Among 10 crystals that contain silicon, the search is for a crystal with a minimum direct gap of 0.55 eV, allowing 0.07 eV. Each candidate's minimum direct gap is computed in turn with LDA in FLEUR MaX-R8.1. The crystal structures used here had previously been relaxed with r2SCAN+D3(BJ). The mean atomic mass is already known for each candidate and is listed in the following table.

| candidate | structure | mean atomic mass (u) |
|---|---|---|
| SiSn3Se4S4 | P-3m1 | 69.03 |
| SiSeS | P3m1 | 46.37 |
| SiP | R-3m | 29.53 |
| SiSe2 | CdI2 type | 62.01 |
| SiH | P-3m1 | 14.55 |
| SiS2 | CdI2 type | 30.74 |
| ZnSi2H6 | P2_1/c | 14.18 |
| SiS2 | Ibam | 30.74 |
| SiO2 | CdI2 type | 20.03 |
| SiSe2 | Ibam | 62.01 |

Previous results for crystals that contain silicon reveal that the mean atomic mass and the minimum direct gap tend to move in opposite directions, those with a higher mean atomic mass mostly having a smaller minimum direct gap. This helps to narrow the search.

For SiSe2 (CdI2 type), the first crystal examined, the result is 1.05 eV. The result exceeds the target, and the search turns to a higher mean atomic mass. The choice is SiSn3Se4S4, at 69.03 u, which yields 0.51 eV. With this value close to 0.55 eV, the search has found its crystal after two runs.